Goal: a density of 6.817 g/cm³ (within 0.008 g/cm³) for TaNb3Se8 (P2/m), to be reached by adjusting the strain along [100] under uniaxial stress. All runs used MACE-MPA-0 in MACE 0.3.16. The runs were limited to -1.5, -0.75, 0, +0.75 and +1.5 %. No other settings were possible.

Started at 0 %. Result: 6.778 g/cm³.

The value so far was too low. Since stretching a crystal usually lowers its density, the next run used -0.75 %, on the side this pointed to, and gave 6.813 g/cm³. The result lay within the tolerance, so the search stopped there.